At which strain along [010] under uniaxial stress does the volume per atom of Li2PdO2 (Immm) come to 10.73 Å³, within 0.01 Å³? Calculations with MACE-MPA-0 in MACE answer the question. The data set contains runs at -2.25, -1.5, -0.75 and 0 % only.

We start at −2.25 % and obtain 10.70 Å³. Because the value is too low and stretching a crystal usually gives it more volume, the search chooses −1.5 % next. That run returns 10.75 Å³. No setting meets the target. The results at −2.25 % and −1.5 %, two neighbouring settings, bracket 10.73 Å³, but neither lies within the tolerance. The closest is −1.5 %, with 10.75 Å³, and a straight line between the two results reaches the target at about −1.80 %.